I looked for the biaxial strain in the (001) plane at which the density of La2In8Ir (P4/mmm) comes to 7.84 g/cm³, within 0.02 g/cm³, using optB88-vdW in SIESTA 5.4.2. Runs are possible only at 0, +1.2, +2.4 and +3.6 %.

Run one, at 0 %: 8.06 g/cm³. The value so far is too high. Since stretching a crystal usually lowers its density, the next run was +2.4 %, which gave 7.84 g/cm³. This lies within the tolerance of the target, which ends the search.